# Finding the share of Ni replaced by Cu that gives Ni (hcp) the wanted lattice parameter c

We look for the share of Ni replaced by Cu at which Ni (hcp) has a lattice parameter c of 4.0648 Å, within 0.0020 Å, and run EAM calculations in LAMMPS 22 Jul 2025 to find it. We pick the answer from 0, 2.78, 4.17 and 6.25 %, because those are the only settings we can run.

We start at 0 % and get 4.0620 Å. Our first run sits at an extreme setting, and its value comes out too low. Only settings on one side remain, so we try 2.78 % next, which gives 4.0699 Å. We find no setting that hits 4.0648 Å. The results for 0 % and 2.78 % sit on either side of it, both outside the tolerance. Of the two, 0 % is closer, with 4.0620 Å. A straight line through both results crosses 4.0648 Å near 1.0 %.